Reaching a target density for K4HgCS (R3m) by varying the biaxial strain in the (0001) plane

The aim here is to find the biaxial strain in the (0001) plane at which K4HgCS (R3m) has a density of 3.242 g/cm³, to within 0.010 g/cm³, using PBEsol in GPAW. The calculations are limited to a fixed set of settings, namely -2, -1, 0, +1 and +2 %.

Our first run is at 0 % and gives 3.190 g/cm³. It is well established that stretching a crystal usually lowers its density. With the current value too low, the sensible next choice is -2 %, and it yields 3.291 g/cm³.

From a linear estimate based on the last two runs, the target lies at about -1.0 %. Running at -1 %, the nearest available setting, yields 3.240 g/cm³. With the result inside the tolerance around the target of 3.242 g/cm³, the search is complete.